Problem: which of the 15 films that contain niobium has a work function of 3.686 eV, to within 0.070 eV? The work function is calculated with r2SCAN in VASP, one candidate at a time. We begin with the mean nearest-neighbour distance of each candidate, known from earlier calculations.

```
candidate       crystal structure    film  mean nearest-neighbour distance (Å)
Zr3HfNbN5(010)               Imm2   6.8 Å                               2.1906
NbIrSi(001)                  Pnma  14.5 Å                               2.4840
NbWSi2Ge2(100)               C2/m   8.1 Å                               2.5765
KLaNb2O6(100)               I-42m  11.3 Å                               2.0911
NbWMo(010)                   Fmm2   9.0 Å                               2.7187
Nb2CN(100)                   Imm2   8.9 Å                               2.1440
NbWGe4(100)                  C2/m  12.5 Å                               2.6779
Nb2MoSi6(001)                C222  19.6 Å                               2.5501
NbP2(100)                    C2/m  11.6 Å                               2.4069
NbO2(100)                    C2/m   6.1 Å                               1.9076
Nb2C(100)                    Pnma  10.9 Å                               2.1463
NbMo2(10-10)                P-3m1  15.5 Å                               2.6626
Nb2VCN2(001)               I4/mmm  20.0 Å                               2.0931
Ta2NbIr(110)              Heusler   6.8 Å                               2.7216
TiNbSi3Ge(100)                 C2   8.4 Å                               2.5430
```

Earlier results suggest that, for films that contain niobium, a larger mean nearest-neighbour distance usually comes with a larger work function, so we choose accordingly.

1. The calculation for Ta2NbIr(110), taken first, gives 4.570 eV.
2. Since the value exceeds the target, we choose a smaller mean nearest-neighbour distance: NbP2(100) (2.4069 Å), which gives 3.711 eV.

That is close enough to the target, so this crystal is the answer.